Using MACE-MPA-0 in MACE, I search for the biaxial strain in the (001) plane at which the density of FeNi6Os (C2/m) equals 10.593 g/cm³, within 0.030 g/cm³. I can only run the calculation at the following settings: -3, -1.5, 0, +1.5 and +3 %.

I begin at 0 %, which gives 10.746 g/cm³. My result is too high at this point. Since stretching a crystal usually lowers its density, the next setting should be +1.5 %. It gives 10.576 g/cm³. That is close enough to the target of 10.593 g/cm³, and I stop after two runs.